Selection among crystals of four elements by elastic constant C44

A crystal is sought among 14 crystals of four elements whose elastic constant C44 lies within 3 GPa of 69 GPa. The candidates are calculated in turn with SevenNet-0+D3(BJ), run in SevenNet 0.13.0. The formation energy of each candidate is known from earlier calculations and is listed below.

| candidate | formation energy (eV/atom) |
|---|---|
| ZrAl2PbO6 (P4/mmm) | −2.615 |
| Ca3Ga2Cl2O5 (I4/mmm) | −2.510 |
| NaTi2BiO6 (Fm-3m) | −2.453 |
| BiSbTe2Se (R3m) | −0.235 |
| LiTi2BiO6 (P4/mmm) | −2.450 |
| WMoSe2S2 (P-6m2) | −0.838 |
| La2YAlO6 (R-3) | −3.453 |
| GaInTeSe (P3m1) | −0.377 |
| AlGa3Sb2As2 (P3m1) | −0.203 |
| Mg2HfSiO6 (R3) | −3.021 |
| SrLi3InTe4 (P-43m) | −0.707 |
| MgZnCd2Se4 (P3m1) | −0.747 |
| BaSrZr2O6 (Fm-3m) | −3.326 |
| Ga2Tl2TeSe3 (P3m1) | −0.274 |

For crystals of four elements, earlier results suggest that a higher formation energy usually comes with a lower elastic constant C44, so the choice follows that trend.

1. First, AlGa3Sb2As2 is calculated, with an elastic constant C44 of 16 GPa.
2. The last value is too low. Choosing a lower formation energy leads to LiTi2BiO6, with a formation energy of −2.450 eV/atom, which gives 48 GPa.
3. This is too low, so a crystal with a lower formation energy is taken next: BaSrZr2O6, with −3.326 eV/atom. It gives 77 GPa.
4. Linear estimate from the last two results: the target should lie at a formation energy near −3.084 eV/atom. The closest remaining candidate is Mg2HfSiO6, with −3.021 eV/atom. Its result is 78 GPa.
5. The result for Mg2HfSiO6 moved away from the target, contrary to the rule of thumb. The formation energy is therefore not all that determines the result. The search continues. Since the value exceeds the target, we turn to a crystal with a higher formation energy, ZrAl2PbO6 (−2.615 eV/atom). Its result is 107 GPa.
6. The result for ZrAl2PbO6 departs from the expected trend and takes the value away from the target, so the formation energy cannot be all that matters. The search continues. A candidate with a higher formation energy should bring the value down. The next one is NaTi2BiO6, whose formation energy is −2.453 eV/atom, and it gives 71 GPa.

Since this value is within the tolerance of the target, the crystal is the one sought, found after six runs.